Crystals that contain copper screened by maximum zone-centre phonon frequency without LO shift

With EAM in LAMMPS, 13 crystals that contain copper are calculated one at a time until a maximum zone-centre phonon frequency without LO shift within 3 cm⁻¹ of 300 cm⁻¹ is found. Below is the known mean atomic mass of every candidate.

```
candidate        structure  mean atomic mass (u)
Fe3CoCuPd             Amm2                 66.07
Cu3AgPt                 Cm                 98.72
NiCu2Ag             P4/mmm                 73.41
CuAg3           Cu3Au type                 96.79
CoCuAg2               P2/m                 84.55
Fe2Co3Cu2Pt7          P4mm                127.22
Co3NiCu2                Cm                 60.43
CuAg2               I4/mcm                 93.10
Co9CuAg2                Pm                 67.47
Al2Cu         antifluorite                 39.17
AlCuAg                I4mm                 66.13
CoCu             CsCl type                 61.24
AlCu3Ag                R3m                 65.10
```

Among crystals that contain copper, earlier calculations indicate that a higher mean atomic mass usually goes with a lower maximum zone-centre phonon frequency without LO shift, and the search is guided accordingly.

CuAg2 is calculated first, giving a maximum zone-centre phonon frequency without LO shift of 285 cm⁻¹. Below target. Next: CoCuAg2, lower mean atomic mass (84.55 u). Result: 232 cm⁻¹. The result for CoCuAg2 moved away from the target, contrary to the working rule, so the mean atomic mass is not all that counts. The search continues. Since the value lies below the target, Al2Cu is chosen for its lower mean atomic mass of 39.17 u. Its result is 322 cm⁻¹. Linear estimate from the last two results: a mean atomic mass of about 50.26 u. The closest candidate left is Co3NiCu2, at 60.43 u, which gives 307 cm⁻¹. Joining the two latest results by a straight line places the target near a mean atomic mass of 70.35 u. Co9CuAg2, with 67.47 u, is the nearest remaining candidate and yields 300 cm⁻¹. This is the crystal that was sought, and the search ends.